# Search among crystals that contain gallium for a target effective hole mass

Goal: find among 8 crystals that contain gallium a crystal whose effective hole mass is 0.35 mₑ, within 0.04 mₑ. Each candidate was calculated separately with SCAN in VASP 6.6.1.

Values of minimum direct gap for all candidates were available from earlier calculations:

| candidate | structure | minimum direct gap (eV) |
|---|---|---|
| Ga2BP3 | P3m1 | 1.22 |
| ScGaB2N4 | P-42m | 2.97 |
| Y2Sc5GaN8 | C222 | 0.74 |
| AgGaS2 | I-42d | 1.45 |
| Al3GaSb4 | P-4m2 | 1.04 |
| Y3Al3Ga2N8 | Pm | 2.30 |
| GaB2PN2 | P3m1 | 1.50 |
| GaAl3N4 | Cm | 4.09 |

The choice followed earlier results for crystals that contain gallium, in which a larger minimum direct gap was mostly accompanied by a larger effective hole mass. First calculated was Al3GaSb4, with an effective hole mass of 0.15 mₑ. The value was below the target. We moved to a larger minimum direct gap and took GaB2PN2 (1.50 eV), which gave 0.37 mₑ. This crystal met 0.35 mₑ, which ended the search after two runs.